# Finding the biaxial strain in the (110) plane that gives Na2Se (antifluorite) the wanted mean nearest-neighbour distance

Problem: at which biaxial strain in the (110) plane does the mean nearest-neighbour distance of Na2Se (antifluorite) reach 2.8886 Å, to within 0.0002 Å? We answer this with LDA calculations in CP2K 2026.2. Keep in mind that calculations are available only at -1, 0, +1 and +2 %, so the answer has to be one of these settings.

Starting at 0 %, we find 2.8872 Å.

So far the result is too low. Recall that stretching a crystal usually moves its atoms apart. Following that, we try +2 % next and obtain 2.8885 Å.

This is within the tolerance, so the search stops here.